The pressure at which MgZnO2 (C2/m) reaches a given lattice parameter c

For MgZnO2 (C2/m), the question is which pressure brings the lattice parameter c to 5.088 Å, within 0.004 Å. Runs with r2SCAN+D3(BJ)-ATM in the unnamed code settle it. For this question the available settings are 0, 2.5, 5, 7.5 and 10 GPa, and the answer must be drawn from among them.

The first run, at 0 GPa, gives 5.169 Å. The value so far is too high. Since pressure usually shortens the lattice parameters, the next setting lies on the side that corrects this, and it is 5 GPa. It gives 5.125 Å. A straight line through the last two points meets the target at about 9.2 GPa. The nearest available setting, 10 GPa, yields 5.086 Å. This is close enough to the target, and no further run is needed.